Using PBE in CP2K 2026.2, we look for the strain along [1-100] under uniaxial stress that brings the mean nearest-neighbour distance of Al2TeC (R3m) to 2.1401 Å, within 0.0007 Å. We can run calculations at -3, -2, -1 and 0 % and at no other settings.

The search begins with a run at 0 %, giving 2.1546 Å.

The value so far is too high. Since stretching a crystal usually moves its atoms apart, the next run moves to −1 %, which gives 2.1488 Å.

The direction was right but the step too short. A run further on, at −3 %, gives 2.1399 Å.

That is close enough to the target of 2.1401 Å, and the search stops after three runs.

If we interpolate between the runs, exactly 2.1401 Å corresponds to about −2.96 %.